The aim is a mean nearest-neighbour distance of 2.596 Å for Al3Sb2As (P3m1), within 0.001 Å, by changing the shear strain between [0001] and [1-100]. Each setting was calculated with PBE, using SIESTA. Keep in mind that we can only run the calculations at 0, +1.5, +3 and +4.5 %, so the answer has to be one of those settings.

A first run at 0 % gives 2.599 Å. Starting at an extreme setting has a useful consequence here: the value was too high, so every remaining candidate lies on the same side. The next run used +3 % and returned 2.593 Å.

A straight line through the last two runs reaches the target at about +1.5 %. The nearest setting available is +1.5 %, which gives 2.596 Å. That is within the tolerance, so the search stops here.